Among 12 crystals that contain indium, one with a band gap of 2.23 eV is sought. The tolerance is 0.10 eV. Candidates are calculated one after the other with vdW-DF-cx in SIESTA. All structures had first been relaxed with PBE. The mean atomic mass of every candidate is already known. It is listed below.

```
candidate         mean atomic mass (u)
ScGaIn2O6 (R3)                    44.0
GaIn3N4 (Cm)                      58.8
In2Si2O7 (C2/m)                   36.2
Hf2In2O7 (C2/m)                   63.5
In4SbAs2P (Pmm2)                  95.2
AlIn4As4P (Cm)                    81.7
AlGaIn2O6 (R3)                    42.2
In2Au3 (P-3m1)                   164.1
Zr3Ta3In4 (Amm2)                 127.6
InCuO2 (R-3m)                     52.6
Sc2AlGaInN5 (Cm)                  37.1
Ga3InN4 (Pc)                      47.5
```

Among crystals that contain indium, a higher mean atomic mass mostly goes with a smaller band gap. Earlier results show this. The choice of candidate follows from it.

The first candidate is In4SbAs2P. Its band gap comes out at 0.00 eV.

Too low. The next pick is In2Si2O7, whose mean atomic mass is lower, at 36.2 u. The result is 2.55 eV.

The last two results suggest, on a straight line, a mean atomic mass of about 43.6 u. The nearest candidate still open is ScGaIn2O6 (44.0 u). Its result is 2.16 eV.

It matches the target of 2.23 eV. The search stops after three runs.